The task is to find the biaxial strain in the (0001) plane that gives Re (hcp) an in-plane stress of −10.87 GPa within 2.00 GPa. Each run is an AM05 calculation in VASP. Only -2.4, -1.2, +1.2 and +2.4 % are available as settings for the runs.

I started at +2.4 %, which gives 16.35 GPa.

So far the value is too high. The next setting follows from the fact that more stretching needs more tensile stress, which points to −1.2 %. Its result is −10.70 GPa.

With this result inside the tolerance, the search is complete after two runs.